**Finding the biaxial strain in the (0001) plane that gives LaNdBi2 (R-3m) a target in-plane stress**

Calculations with PBE, done in VASP, are used to find the biaxial strain in the (0001) plane at which the in-plane stress of LaNdBi2 (R-3m) comes to 0.97 GPa, within a tolerance of 0.20 GPa. For reference, the available settings are -3, -1.5, +1.5 and +3 %, and no others.

We begin at -1.5 %, which gives -1.01 GPa.

A value that is too low calls for a change of setting, and more stretching needs more tensile stress. The next choice is +1.5 %, with a result of 0.85 GPa.

This falls within the tolerance, so the search is complete.